### Locating a prescribed shear modulus within crystals that contain boron

This search runs through 15 crystals that contain boron one at a time, calculating the shear modulus with PET-OMAD-S in UPET 0.3.1, until one gives 143 GPa within 6 GPa. Previous calculations provide the following mean nearest-neighbour distance for the candidates.

| candidate | structure | mean nearest-neighbour distance (Å) |
|---|---|---|
| TiVB2 | Amm2 | 2.0311 |
| LuY2B6 | R-3m | 2.1199 |
| AlBSbP | R3m | 2.1400 |
| AlBN2 | P-4m2 | 1.6928 |
| WB2 | P6/mmm | 1.9605 |
| AlInBSb3 | Imm2 | 2.5281 |
| Lu2ZrB6 | R-3m | 2.0637 |
| Sc3PbB | Pm-3m | 2.5059 |
| AlB5Sb6 | P3m1 | 2.2926 |
| Ga7BN8 | Pm | 1.8255 |
| AlIn2BSb4 | Cm | 2.5161 |
| B3SbAsP | Imm2 | 2.0612 |
| GaBN2 | P-4m2 | 1.7027 |
| V2B | CdI2 type | 2.0898 |
| YScB4 | Pmmm | 2.0722 |

Earlier results for crystals that contain boron show that those with a larger mean nearest-neighbour distance mostly have a lower shear modulus. This guides the choice of candidates.

The search starts with B3SbAsP, which gives 96 GPa.

Too low. A crystal with a smaller mean nearest-neighbour distance is chosen, WB2 (1.9605 Å), and gives 147 GPa.

The crystal meets the criterion, so no further candidate is needed. Total: two runs.